Using VASP and PBEsol, we search for the share of P replaced by As at which Ga2InP3 (Cm) reaches a lattice parameter a of 21.17 Å within 0.04 Å. Calculations are available only at the following settings: 0, 16.7, 50, 83.3 and 100 %.

The first run, at 16.7 %, gives 20.60 Å.

So far the value is below the target. A second point at 83.3 % gives 21.17 Å. We have reached the target of 21.17 Å within the tolerance, so we stop.